**Searching over the share of Si replaced by Sb for a wanted lattice parameter c in TiPdPt2Si4 (Pm)**

The question is at what share of Si replaced by Sb the lattice parameter c of TiPdPt2Si4 (Pm) equals 6.146 Å, give or take 0.004 Å. Each run is an LDA calculation in VASP. The available settings are 0, 6.25, 12.5 and 25 %, and no others.

At 12.5 %, the result is 6.182 Å. The value is above the target. To see which way the setting acts, we try 6.25 % and get 6.154 Å. The last step helped but fell short, so we go on to 0 %, which gives 6.133 Å. No setting meets the target. 0 % and 6.25 % are neighbours, and 6.146 Å lies between their results, but neither is within the tolerance. The closest is 6.25 %, at 6.154 Å. A straight line between the two reaches 6.146 Å at about 3.9 %.